Here the task was to find, among 12 crystals that contain aluminium, a crystal with a formation energy of 0.15 eV/atom (tolerance 0.03 eV/atom). We worked through them one by one with PBE calculations in VASP.

Here is the mean nearest-neighbour distance for each candidate, as known from earlier calculations.

\begin{tabular}{lrr}
\hline
candidate & structure & mean nearest-neighbour distance (Å) \\
\hline
Al4Ga3InAs2P6 & Cm & 2.41 \\
AlGaSbAs & I2\_12\_12\_1 & 2.55 \\
MnZnAl9Mo & P-6m2 & 2.64 \\
AlGa4InAs6 & C222 & 2.50 \\
AlB4As5 & Imm2 & 2.13 \\
Al2GaAsN2 & Imm2 & 2.02 \\
TiAl8CuRh2 & Cmmm & 2.58 \\
Al2O3 & R3m & 1.88 \\
AlFe3C & Pm-3m & 2.03 \\
AlCu2Ag & P3m1 & 2.56 \\
AlGaIn4N6 & Cm & 2.03 \\
Mg2AlTl & F-43m & 3.11 \\
\hline
\end{tabular}

Earlier work on crystals that contain aluminium had shown that a larger mean nearest-neighbour distance mostly meant a higher formation energy, so we chose accordingly.

We started with AlGaSbAs, which gave -0.27 eV/atom.

It was too low, so we went for a crystal with a larger mean nearest-neighbour distance. That was TiAl8CuRh2, at 2.58 Å, and it came out at -0.36 eV/atom.

For TiAl8CuRh2 the value went the wrong way, which showed that mean nearest-neighbour distance did not tell the whole story. The search continued. With the result below the target, we chose MnZnAl9Mo, which had a larger mean nearest-neighbour distance at 2.64 Å, and got -0.04 eV/atom.

The value was too low. Next came Mg2AlTl, a crystal with a larger mean nearest-neighbour distance (3.11 Å), and it gave 0.14 eV/atom.

So this crystal was the one, and the search ended.